The question is which of 11 crystals that contain tantalum has a Fermi velocity of 3.31 ×10⁵ m/s, within 0.20 ×10⁵ m/s. The Fermi velocity is calculated with LDA in GPAW 26.7.0, one candidate at a time. The structures used here come from an earlier relaxation with PBE. For every candidate, the mean atomic mass is already available. The list follows.

| candidate | structure | mean atomic mass (u) |
|---|---|---|
| TaN | NiAs type | 97.5 |
| Ta2ZnGe | Pmmm | 125.0 |
| TaNb3 | Fm-3m | 114.9 |
| TaNbCN | Cm | 75.0 |
| TaWC2 | P4/mmm | 97.2 |
| HfTaC2 | P-6m2 | 95.9 |
| Ta2N | CdI2 type | 125.3 |
| ZrTaGe2 | Pmmm | 104.4 |
| TaWMo2 | P2/m | 139.2 |
| ZrTaN2 | P3m1 | 75.0 |
| TaGeSnC | Pmm2 | 96.1 |

For crystals that contain tantalum, earlier data link mean atomic mass and Fermi velocity. A higher mean atomic mass mostly comes with a higher Fermi velocity. The search follows this link.

The first candidate is Ta2N. Its Fermi velocity comes out as 6.56 ×10⁵ m/s. The last result is too high. A lower mean atomic mass should help, so TaNbCN (75.0 u) is calculated. It gives 3.35 ×10⁵ m/s. This crystal reaches 3.31 ×10⁵ m/s within the tolerance. The search stops here.